Here the target is a shortest interatomic distance of 2.843 Å for Nb (bcc), within 0.001 Å, and the quantity we vary is the uniaxial strain along z. Calculations are done with r2SCAN in the unnamed plane-wave code. Keep in mind that calculations are available only at -3, -2.5, -2, -1.5, -1, -0.5 and 0 %, so the answer has to be one of these settings.

A first run at 0 % gives 2.862 Å.

So far the result is too high. Recall that stretching a crystal usually moves its atoms apart. Following that, we try −0.5 % next and obtain 2.857 Å.

The linear estimate through the last two runs is about −1.90 %. At −2 %, the nearest setting available, the result is 2.843 Å.

This meets the target of 2.843 Å within the tolerance, so no further runs are needed.

For reference, here are all the runs in the order they were carried out.

\begin{tabular}{lr}
\hline
strain (\%) & shortest distance (Å) \\
\hline
0 & 2.862 \\
-0.5 & 2.857 \\
-2 & 2.843 \\
\hline
\end{tabular}